Calculations at the PET-OMAD-S level in UPET 0.3.1 are used here to find at which biaxial strain in the (001) plane the volume per atom of TaNbRh6 (P4/mmm) equals 13.738 Å³, within 0.040 Å³. We can run the calculations at -4.5, -3, -1.5 and 0 %, and at no other settings.

At -4.5 %, the first result is 13.489 Å³. Our value at this stage is too low, and stretching a crystal usually gives it more volume. The next setting is therefore -3 %, with a result of 13.739 Å³. Being within the tolerance, this result concludes the search. Exactly 13.738 Å³ would correspond to about -3.01 %, interpolated between the runs.